Which of 9 crystals of four elements has a minimum direct gap of 3.1 eV, within a tolerance of 0.1 eV? To answer this, the minimum direct gap is computed for each candidate in turn with r2SCAN in VASP.

Earlier calculations provide the mean nearest-neighbour distance of each candidate, as listed in the following table.

| candidate | structure | mean nearest-neighbour distance (Å) |
|---|---|---|
| ZnPbSeS | Pmm2 | 2.52 |
| Lu2TaNbO8 | P2 | 1.97 |
| La2In2N3F3 | Pm | 2.22 |
| Ge2Sb2Te4Se | Cm | 2.76 |
| MgSnPbS3 | P3m1 | 2.79 |
| Cd5Te2Se2S | Imm2 | 2.68 |
| LuAlGa2Se6 | R3 | 2.52 |
| TiSnPb2O6 | I4mm | 2.09 |
| La2AlBiO6 | P-6m2 | 2.15 |

The choice of candidates rests on earlier findings for crystals of four elements, according to which their mean nearest-neighbour distances and minimum direct gaps mostly vary in opposite directions.

1. The first candidate is Cd5Te2Se2S, and its minimum direct gap comes out at 0.9 eV.
2. The value lies below the target. The next candidate is therefore TiSnPb2O6, with a smaller mean nearest-neighbour distance of 2.09 Å, and its calculation yields 3.1 eV.

This crystal thus satisfies the condition of the search, which ends here.